For Ni (fcc), we are looking for the pressure that gives a density of 8.95 g/cm³ within 0.03 g/cm³. Each run is a PBE calculation in the unnamed code. Only -2, 0, 1.8, 4.2, 9, 30, 45 and 60 GPa are open to us as settings for the runs.

At 45 GPa, the starting point, the result is 10.45 g/cm³. Our current value is too high, and pressure raises the density. That tells us which side to search, so the next setting was 30 GPa, giving 10.03 g/cm³.

A straight line through the last two runs reaches the target at about -8.6 GPa. The nearest setting we can use is -2 GPa, which gives 8.86 g/cm³. From the last two points, a straight line hits the target at roughly 0.5 GPa. The closest setting on offer is 0 GPa, with a result of 8.95 g/cm³. With that inside the tolerance, we can stop. The search used four runs altogether.